Picking one crystal from crystals that contain gallium by its density

This search goes through 14 crystals that contain gallium, one at a time, until one shows a density of 5.64 g/cm³ within 0.06 g/cm³. Method: r2SCAN in GPAW 26.7.0. Known mean atomic mass of each candidate:

| candidate | structure | mean atomic mass (u) |
|---|---|---|
| Sc2Ga | P6_3/mmc | 53 |
| GaAlN2 | R3m | 31 |
| Ga2TeS | R-3m | 75 |
| Ga2CuAgSe4 | I-4 | 78 |
| MgTi2Ga | I-4m2 | 47 |
| MgGa2C2 | P-6m2 | 38 |
| ScAlGaN3 | P3m1 | 31 |
| Ga2InAsP2 | I-4m2 | 65 |
| GaInAsP | Pmm2 | 73 |
| AlGa2P3 | P3m1 | 43 |
| Ga2In2SbP3 | Cmm2 | 73 |
| Ga3Ge | P6_3/mmc | 70 |
| GaAlN2 | P3m1 | 31 |
| GaIn3Te2Se2 | C2 | 103 |

In crystals that contain gallium, mean atomic mass is a useful guide, since earlier results mostly pair a higher mean atomic mass with a higher density.

First candidate: Ga2CuAgSe4, with a density of 5.55 g/cm³.

Since the value is too low, GaIn3Te2Se2 is tried next for its higher mean atomic mass of 103 u. It gives 5.66 g/cm³.

Close enough to 5.64 g/cm³, so this crystal is the one looked for.